I search 11 point defects in crystals that contain oxygen for a defect formation energy of 1.8 eV, within 0.4 eV, calculating each candidate in turn with PBE in VASP. The outward shift of the neighbours of each candidate is known from earlier calculations and is listed below.

```
candidate  crystal structure                                                                       defect  mean outward shift of neighbours (Å)
LuAl3O6                   R3                                   Al vacancy (site 2 of 3), cell of 39 atoms                                  0.22
Y4AsClO4                P2/m                                    O vacancy (site 2 of 2), cell of 29 atoms                                  0.05
TiZn2O4               P4_122                                          Zn-on-Ti antisite, cell of 28 atoms                                  0.10
ZnIn2O4               spinel                                                 Zn vacancy, cell of 27 atoms                                  0.18
Rh3IrO8                 C2/m                                    O vacancy (site 3 of 3), cell of 23 atoms                                 -0.02
TaNbO5                Pmc2_1                          O vacancy (next to 1 Nb and 1 Ta), cell of 27 atoms                                  0.45
ZrP2H2O6                   –                                           H vacancy, sheet, cell of 32 atoms                                 -0.01
AlGaO3                  C2/m                                          Al-on-Ga antisite, cell of 30 atoms                                 -0.06
ScInCu2O4              P-3m1  Sc-on-In antisite, −1% biaxial strain in the (0001) plane, cell of 32 atoms                                 -0.05
MgV2O6                  C2/m                                    O vacancy (3-fold site), cell of 26 atoms                                  0.22
MgH4Cl2O2               C2/m                                                  H vacancy, cell of 35 atoms                                  0.56
```

Earlier results for point defects in crystals that contain oxygen show that those with a larger outward shift of the neighbours mostly have a higher defect formation energy. I use this to choose the next candidate.

The first candidate is the O vacancy in MgV2O6, with a defect formation energy of 4.3 eV. Above the target. A crystal with a smaller outward shift of the neighbours comes next, the Zn-on-Ti antisite in TiZn2O4 with 0.10 Å, giving 8.0 eV. With the Zn-on-Ti antisite in TiZn2O4 the result went the wrong way, which shows that the outward shift of the neighbours is not the only factor. I carry on. The next candidate is the Al-on-Ga antisite in AlGaO3, selected for its smaller outward shift of the neighbours of -0.06 Å, since the previous value was too high. Its result is -3.0 eV. A straight line through the last two results puts the target at an outward shift of the neighbours of about 0.01 Å. Of the candidates left, the H vacancy in ZrP2H2O6 comes nearest, with -0.01 Å, and it gives 1.8 eV. This is the crystal I was looking for, so the search ends here.